## Si3Sn (R3m): matching a target mean nearest-neighbour distance through the biaxial strain in the (0001) plane

Our goal was a mean nearest-neighbour distance of 2.4417 Å, within 0.0020 Å, for Si3Sn (R3m). The question was which biaxial strain in the (0001) plane gave this, and we found out by calculation with GFN1-xTB in tblite. We could only run calculations at 0, +1.5, +3 and +4.5 %, so we limited the search to these settings.

Our first run was at 0 %. It gave 2.4373 Å. We were too low at this stage. Since stretching a crystal usually moves its atoms apart, we moved to +3 %, on the side that should correct this. That run gave 2.4613 Å. The target lay between the results at 0 % and +3 %, so we tried +1.5 %, which lies between them. It gave 2.4488 Å. The search finished with no match. Between the neighbouring settings 0 % and +1.5 % the result passed through the target of 2.4417 Å, but neither run came within the tolerance. The closer of the two was 0 %, which gave 2.4373 Å. A straight line through both results reached the target at about +0.6 %.